**Screening crystals of space group Fd-3m by entropy at 298 K**

Among 8 crystals of space group Fd-3m, one with an entropy at 298 K of 28.4 J/(K·mol of atoms) within 0.3 J/(K·mol of atoms) is the goal. We compute the entropy at 298 K candidate by candidate with PBEsol in Quantum ESPRESSO 7.5.

For each candidate, earlier calculations already provide the mean nearest-neighbour distance. The following table summarises these values.

| candidate | mean nearest-neighbour distance (Å) |
|---|---|
| TaW | 2.775 |
| LiAl | 2.733 |
| NbW | 2.772 |
| LiCd | 2.861 |
| Nb | 2.839 |
| LiZn | 2.617 |
| LiGa | 2.662 |
| HfS2 | 2.537 |

For crystals of space group Fd-3m, earlier results link a larger mean nearest-neighbour distance to a higher entropy at 298 K in most cases, and the search relies on this link. The first candidate is Nb, and its entropy at 298 K is 34.2 J/(K·mol of atoms). The value lies above the target, and LiGa, with a smaller mean nearest-neighbour distance of 2.662 Å, comes next. The calculation yields 28.5 J/(K·mol of atoms). This crystal fits the target of 28.4 J/(K·mol of atoms), and the search concludes after two runs in total.